The question is which of 12 crystals that contain sulfur has a volume per atom of 22.3 Å³, within 0.4 Å³. The volume per atom was calculated for one candidate at a time, with LDA in CP2K 2026.2. The mean atomic mass of each candidate is already known and is listed below.

```
candidate	structure	mean atomic mass (u)
Hg4TeS3	I-42m	128.27
Ca3GeS	Pnma	44.98
SiS2	P4_2/nmc	30.74
MoSnTe2S2	P-6m2	89.00
TiS2	P-3m1	37.33
GaCuTeS	Cc	73.23
MgCd3HgS5	R3m	72.24
Y3AlCdS7	P6_3	52.54
Sn5Te2Se2S	Imm2	103.88
Zn6Te2SeS3	Pmm2	68.55
FeNi2S4	spinel	43.07
Cd5Te4S	Imm2	110.45
```

As a guide, earlier results for crystals that contain sulfur suggest that a higher mean atomic mass usually goes with a larger volume per atom, and candidates are chosen on that basis.

The calculation for GaCuTeS, the first candidate, gives 21.8 Å³. That is too low, so the next candidate should have a higher mean atomic mass: MoSnTe2S2, at 89.00 u. It gave 22.5 Å³. The result agrees with 22.3 Å³, which identifies this crystal as the one sought.